Using GPAW 26.7.0 with PBEsol, we search for the biaxial strain in the (100) plane at which Ta4Co7Cu (C2/m) reaches a volume per atom of 12.46 Å³, within 0.02 Å³. Calculations are available only at the following settings: -1, -0.5, 0, +0.5 and +1 %.

The first run, at 0 %, gives 12.39 Å³. The value so far is too low. Since stretching a crystal usually gives it more volume, the next setting should lie on the side this indicates, so we try +0.5 %. It gives 12.47 Å³. That is close enough to 12.46 Å³, and the search stops after two runs. By interpolation between the runs, we can estimate that exactly 12.46 Å³ is reached at about +0.438 %.